The question here is at which strain along [010] under uniaxial stress the volume per atom of WP2 (C2/m) reaches 14.622 Å³, within 0.010 Å³. I answered it with rev-vdW-DF2 calculations in CP2K. Keep in mind that we can run it at -1.6, -0.8, 0, +0.8 and +1.6 %, and at no other setting.

The first setting tried was 0 %, and it gave 14.777 Å³. The value so far is too high. Since stretching a crystal usually gives it more volume, the next setting belongs on the side that corrects this, so I tried -0.8 %, which gives 14.702 Å³.

A linear estimate from the last two runs gives about -1.65 %. The next run was therefore at -1.6 %, the nearest available setting, with a result of 14.627 Å³. That meets the target within the tolerance, so there was no need to go further. In all, the search used three runs.